The aim was to find the biaxial strain in the (11-20) plane that brings the density of Ni6AuHg (P-6m2) to 12.42 g/cm³, within a tolerance of 0.01 g/cm³, on the basis of PBEsol calculations carried out in VASP. Runs can be carried out only at 0, +0.75, +1.5 and +2.25 %, with no intermediate settings.

We began at 0 %, which yields 12.61 g/cm³. So far the value is too high. It is known that stretching a crystal usually lowers its density, and the search therefore continues with +0.75 %, for which we obtain 12.52 g/cm³. A straight line through the last two runs reaches the target at about +1.58 %. The nearest available setting is +1.5 %, which gives 12.42 g/cm³. This agrees with the target of 12.42 g/cm³ within the tolerance, and the search therefore ends here.

The following table gathers the complete set of runs from the preceding discussion, ordered as they were made.

| strain (%) | density (g/cm³) |
|---|---|
| 0 | 12.61 |
| 0.75 | 12.52 |
| 1.5 | 12.42 |